Aim: find among 11 crystals that contain carbon one whose minimum direct gap is 3.51 eV, within 0.10 eV. Candidates are run one by one with PBE in the unnamed code.

The table below gives the mean nearest-neighbour distance of every candidate, taken from earlier calculations.

```
candidate    structure  mean nearest-neighbour distance (Å)
Ge2CO6            C222                                 1.55
SnP2H5CI3         Amm2                                 1.85
TiSi2CO8            C2                                 1.55
LiC               Immm                                 1.73
MnCO3             R-3c                                 1.48
SiC        zinc blende                                 1.90
Si6SnC7            R3m                                 1.91
GeC               R-3m                                 1.79
PbP2H5CI3         Amm2                                 1.91
ZrZnSeC           P3m1                                 2.19
HfSi5C6             Pm                                 1.91
```

Among crystals that contain carbon, a larger mean nearest-neighbour distance has mostly gone with a smaller minimum direct gap in earlier results. The search uses this as a guide.

1. Starting with ZrZnSeC: 0.84 eV.
2. Since that is too low, LiC is run next for its smaller mean nearest-neighbour distance (1.73 Å). It gives 3.57 eV.

That is the one. Two runs in all.